**Search among calcium vacancies for a given defect formation energy**

The question is which of 13 calcium vacancies reaches a defect formation energy of 2.047 eV, within 0.100 eV. Candidates are calculated one after another using r2SCAN in VASP. Earlier calculations give the maximum shift of a host atom of every candidate:

```
candidate,crystal structure,defect,max. shift of a host atom (Å)
CaSi2,R-3m,"Ca vacancy, cell of 23 atoms",0.098
CaCo2P2,I4/mmm,"Ca vacancy, cell of 24 atoms",0.027
Ca6SiBiN2,Fm-3m,"Ca vacancy, cell of 39 atoms",0.164
CaH2,Pnma,"Ca vacancy, cell of 23 atoms",2.780
CaN2,I4/mmm,"Ca vacancy, cell of 23 atoms",0.051
CaCd3O4,P4/mmm,"Ca vacancy, cell of 31 atoms",0.202
CaB6,Pm-3m,"Ca vacancy, cell of 55 atoms",0.009
Ca4Sb2O,I4/mmm,"Ca vacancy (10-fold site), cell of 34 atoms",0.342
Ca3LaSi8,P-4m2,"Ca vacancy (site 2 of 2), cell of 23 atoms",0.137
SrCaAsI,Pmm2,"Ca vacancy, cell of 31 atoms",2.508
CaBr2,P4_2/mnm,"Ca vacancy, cell of 23 atoms",0.075
CaCl2,fluorite,"Ca vacancy, cell of 23 atoms",0.107
Ca2BrN,R-3m,"Ca vacancy, cell of 27 atoms",0.226
```

In calcium vacancies, maximum shift of a host atom is a useful guide, since earlier results mostly pair a larger maximum shift of a host atom with a higher defect formation energy.

The first candidate is the Ca vacancy in CaCo2P2. Its defect formation energy comes out as 3.285 eV. That is too high, so the next candidate should have a smaller maximum shift of a host atom: the Ca vacancy in CaB6, with 0.009 Å, which gives 2.006 eV. This is the crystal sought, and the search ends.